The aim is to find which of 12 crystals that contain zirconium has an elastic constant C33 of 216 GPa to within 9 GPa. Candidates are taken one at a time and calculated with PET-OMat-S in UPET.

The candidates and their formation energy, as known from earlier calculations, are these:

| candidate | formation energy (eV/atom) |
|---|---|
| ZrTaSiC (R3m) | -0.5869 |
| Zr3Co3SiGe2 (P-6) | -0.7022 |
| Zr5TaSi2C4 (P-3m1) | -0.8258 |
| ZrHf4CN4 (R3m) | -1.6655 |
| ZrHfIn6 (I4mm) | -0.1510 |
| CaZrPd6B (P4mm) | -0.6641 |
| Zr3TaC4 (R-3m) | -0.8783 |
| ZrHfNbN3 (P3m1) | -1.5370 |
| Zr2Co2SbP (R3m) | -0.8381 |
| ZrNiSi2 (P4/mmm) | -0.4800 |
| CaZrNi6B (P4mm) | -0.3084 |
| CaZrCo10 (P6/mmm) | -0.0069 |

In crystals that contain zirconium, as earlier results show, the elastic constant C33 mostly decreases as the formation energy becomes higher. This served as our guide in the search.

The search begins with ZrHf4CN4. Its elastic constant C33 is 398 GPa. To bring the value down, we take Zr3Co3SiGe2, which has a higher formation energy (-0.7022 eV/atom). This gives 221 GPa. This is the crystal we were looking for, so the search ends here.